### Search among crystals of space group P3m1 for a target minimum direct gap

Target: a minimum direct gap of 2.90 eV, within 0.10 eV. Candidates: 11 crystals of space group P3m1. Each is calculated in turn with PBE+D3(BJ) in VASP. The geometries come from a prior relaxation with PBE.

The mean atomic mass is available for all candidates. The table shows it.

| candidate | mean atomic mass (u) |
|---|---|
| Zn3Cd3Te4Se2 | 100.14 |
| AlGa2As3 | 65.20 |
| MgS | 28.18 |
| Al2InP3 | 43.62 |
| Zn4SeS3 | 54.58 |
| SiC | 20.05 |
| ZnCd2PbSe4 | 101.66 |
| AlGaIn2N4 | 47.80 |
| Si4SnC5 | 29.11 |
| ZnHgSeS | 94.25 |
| Al2AsP | 39.96 |

Earlier results for crystals of space group P3m1 show a trend. Those with a higher mean atomic mass mostly have a smaller minimum direct gap. This guides the choice of candidates.

Zn4SeS3 is calculated first. It gives 1.44 eV.

The last result is too low. A crystal with a lower mean atomic mass is next. This is SiC, with a mean atomic mass of 20.05 u. It gives 2.94 eV.

This crystal matches the target of 2.90 eV. The search is complete after two runs.